At which strain along [001] under uniaxial stress does the density of Ta3NbO10 (Pmm2) reach 7.310 g/cm³, within 0.009 g/cm³? Calculations with PET-OMat-S in UPET 0.3.1 answer this. The choice of setting is restricted to 0, +1.5, +3 and +4.5 %.

The search begins at 0 %, giving 7.343 g/cm³. The current value is too high. It is known that stretching a crystal usually lowers its density, so the search moves to +1.5 % and obtains 7.307 g/cm³. The target 7.310 g/cm³ is met within the tolerance, which ends the search after two runs.